To find the crystal among 10 crystals that contain indium whose band gap is 0.932 eV, within 0.070 eV, the candidates were calculated one by one with VASP at the PBEsol level.

The following table summarises the mean nearest-neighbour distance of each candidate as known from earlier calculations.

| candidate | mean nearest-neighbour distance (Å) |
|---|---|
| LaYIn2O6 (P4/mmm) | 2.21 |
| InSiCN (P3m1) | 1.90 |
| MgIn2O4 (I4/mmm) | 1.96 |
| In6Sb3AsP2 (Pmm2) | 2.68 |
| LiInS2 (I4_1/amd) | 2.56 |
| YInN2 (Pmmn) | 2.35 |
| AlIn6As7 (I-4m2) | 2.60 |
| TaInSeS (Pmm2) | 2.59 |
| Na2AlIn (I-4m2) | 3.07 |
| AlIn5WO12 (P1) | 1.97 |

Previous results for crystals that contain indium reveal a tendency for a larger mean nearest-neighbour distance to accompany a smaller band gap, and the candidates were chosen with this in mind.

The first candidate is AlIn5WO12, whose band gap comes out as 2.256 eV. As this is too high, a crystal with a larger mean nearest-neighbour distance was needed, so LiInS2 (mean nearest-neighbour distance of 2.56 Å) came next and gave 0.920 eV. This is close enough to the target of 0.932 eV, so this crystal is the one that was sought, found after two runs.